The question addressed was which of 13 crystals that contain manganese would have a Debye temperature of 219.38 K with a tolerance of 10.00 K. Calculations with PET-OMat-S in UPET 0.3.1 were performed on one candidate at a time.

The table below gives the volume per atom of every candidate, as known from previous calculations.

```
candidate,volume per atom (Å³)
MnFe6Pt (Cmmm),12.1
MnZnSeS (R3m),18.4
MnPt (P4/mmm),15.0
Sr2MnS4 (I4/mmm),22.9
Mn2Fe2Co (I4mm),11.3
MnFeP (P-62m),11.3
MnCrTe2 (P4/mmm),23.6
MnFe3Co2Pt2 (Pmmm),12.9
Mn2ZnAg (P4/mmm),15.1
Mn3SO6 (R3),10.5
MnSe (wurtzite),26.1
MnCoNi2B2 (Cm),9.0
Mn2Cr2C (P4/mmm),10.6
```

Earlier work on crystals that contain manganese had shown a general tendency for a larger volume per atom to accompany a lower Debye temperature, and the search followed this tendency.

Mn2Cr2C was calculated first, and its Debye temperature was found to be 639.58 K.

As the value exceeded the target, the next candidate was MnSe, whose volume per atom was larger at 26.1 Å³. The result was 222.85 K.

The value agreed with the target of 219.38 K, so this crystal was taken as the one sought.